The goal is a crystal with a density of states near the Fermi level of 0.704 states/eV per atom, within 0.030 states/eV per atom. The candidates are 12 crystals that contain niobium. We compute them one after another with PBE in Quantum ESPRESSO 7.5. For each candidate, the mean nearest-neighbour distance is known from previous calculations. These values are shown below.

| candidate | structure | mean nearest-neighbour distance (Å) |
|---|---|---|
| Nb4CN3 | Pmm2 | 2.202 |
| ZrNbC2 | P-6m2 | 2.309 |
| TiNbN2 | I4_1/amd | 2.137 |
| NaLiNbO2 | P3m1 | 2.123 |
| TiNbAlRu | F-43m | 2.743 |
| CsNaNbSe2 | P3m1 | 2.873 |
| TaNbCoRu5 | Pmm2 | 2.700 |
| TiNbN2 | P4/mmm | 2.162 |
| NbP | rock salt | 2.535 |
| TiNbCN | R3m | 2.165 |
| ZrHf2Nb2N5 | R-3m | 2.244 |
| Ta2Nb2MoC5 | R-3m | 2.222 |

Among crystals that contain niobium, those with a larger mean nearest-neighbour distance mostly have a higher density of states near the Fermi level, according to earlier results. The search uses this trend.

TiNbN2 (I4_1/amd) is calculated first. The result is 0.475 states/eV per atom.

The result undershoots. A larger mean nearest-neighbour distance should help, so we take ZrNbC2 (2.309 Å). It returns 0.706 states/eV per atom.

The target, 0.704 states/eV per atom, is thus met by this crystal. In total the search took two runs.